**Search across crystals that contain silicon for a given minimum direct gap**

Target: a minimum direct gap of 4.0 eV, within 0.2 eV, among 11 crystals that contain silicon. Candidates are calculated sequentially with G0W0@PBE in VASP. All structures were first relaxed with PBEsol and then used unchanged in the calculations. The mean atomic mass of each candidate is already known and is listed below.

```
candidate      structure  mean atomic mass (u)
SiGeSn2O8           Cmmm                 38.84
SiGe2SnO8             C2                 35.00
TiPtSi      half-Heusler                 90.34
SiGe3               C2/m                 61.49
ZrSi2GeO8           C2/m                 29.00
Ti3SiO8             C2/m                 24.97
HfSiC2            P6_3mc                 57.65
HfSiO4             I-4m2                 45.10
Si5Ge              I-4m2                 35.51
SiCO4              F-43m                 17.35
SrSiGePbO6          Pmmm                 49.15
```

For crystals that contain silicon, earlier calculations indicate that a smaller minimum direct gap mostly accompanies a higher mean atomic mass. The candidates are ranked accordingly.

The calculation for HfSiO4, the first candidate, yields a minimum direct gap of 6.2 eV.

Since the value is too high, SiGe3 is tried next because of its higher mean atomic mass of 61.49 u. Its result is 1.0 eV.

A linear estimate from the last two results suggests a mean atomic mass of roughly 52.03 u. The nearest remaining candidate is SrSiGePbO6, at 49.15 u, which yields 2.7 eV.

After three runs, the workflow stops without finding a suitable crystal. The rule that guided the search, taken together with the values obtained, places the required mean atomic mass between 45.10 u and 49.15 u. No untried candidate lies within that interval. The nearest value came from SrSiGePbO6, with 2.7 eV.